This page tracks a search among 10 crystals of space group Cc. The goal is a volume per atom of 13.24 Å³, give or take 0.50 Å³. Candidates are calculated one by one with PBEsol in VASP 6.6.1.

The mean atomic mass is already known for every candidate. It is listed below.

```
candidate  mean atomic mass (u)
ZnWSe4                    94.18
ScBiO3                    60.39
Hg2SeS                   128.05
Nb4AsP3                   67.43
HfSi2N4                   41.53
CdGeAsP                   72.73
LaScBe2O5                 31.32
SnCO4                     32.45
CdSiAsP                   61.60
Ag2GeS3                   64.09
```

In earlier results for crystals of space group Cc, candidates whose mean atomic mass is higher mostly have a volume per atom that is larger. We rely on this when choosing.

The first candidate is Ag2GeS3. Its volume per atom comes out as 21.48 Å³. The result is above the target. The next candidate should have a lower mean atomic mass. We take LaScBe2O5, whose mean atomic mass is 31.32 u, and get 10.90 Å³. A linear estimate from the last two points suggests a mean atomic mass near 38.57 u. The closest remaining crystal is HfSi2N4, at 41.53 u. The result is 10.59 Å³. The result for HfSi2N4 moved away from the target, against the rule of thumb. So the mean atomic mass is not all that matters. Since the value is too low, we look for a higher mean atomic mass. ScBiO3 has 60.39 u. It gives 13.51 Å³. This crystal meets the target of 13.24 Å³ within the tolerance. We stop here, after four runs.